Target: a minimum direct gap of 2.498 eV for MgTa2O6 (P4_2/mnm), within 0.020 eV. The setting varied is thickness of a film with (001) faces, and each run uses LDA in VASP. Structures come from an earlier relaxation with PBEsol. No settings other than 4.6, 9.2, 13.8 and 18.4 Å are available for calculation.

A first run at 13.8 Å yields 2.541 eV. The value is too high. With only one run the direction is unknown, so a second run follows at 9.2 Å, giving 2.490 eV. The result is close enough to the target, and no further runs are needed.